We search 9 crystals that contain zirconium for one with an elastic constant C11 of 140.70 GPa, within 8.00 GPa, and calculate each candidate in turn with PET-OMat-S in UPET.

For each candidate, we already know the formation energy from previous calculations. The table collects these values.

```
candidate     structure  formation energy (eV/atom)
ZrNbN2            P-3m1                     -1.1494
LuZrPt4           F-43m                     -0.9519
Zr2Hf2C3N          R-3m                     -1.2153
Zr2WN3            P-3m1                     -1.1780
ZrW2N3            P-3m1                     -0.4975
Zr2Nb2MoC5         R-3m                     -0.5578
Zr7HfN8          I4/mmm                     -1.8155
Zr2Ti2CN3           R3m                     -1.5460
ZrCd2       cubic Laves                     -0.0287
```

The choice of candidates follows earlier results for crystals that contain zirconium, in which those with a higher formation energy mostly show a lower elastic constant C11.

1. We start with ZrNbN2, which gives 383.30 GPa.
2. The result is too high. Next comes ZrCd2, whose formation energy is higher at -0.0287 eV/atom, and it yields 143.00 GPa.

ZrCd2 gives 143.00 GPa and so meets the target of 140.70 GPa.